We look for the biaxial strain in the (11-20) plane at which Zn7CdTe2S6 (P3m1) has a volume per atom of 22.10 Å³, within 0.02 Å³, and run PET-OMAD-S calculations in UPET to find it. A run is possible at 0, +0.5, +1 and +1.5 %, and at no setting in between or beyond.

Starting at 0 %, the calculation gives 21.97 Å³.

The value so far is too low. Since stretching a crystal usually gives it more volume, the search moves to +0.5 %, which gives 22.10 Å³. The search stops at +0.5 %, where the value of 22.10 Å³ meets the target of 22.10 Å³.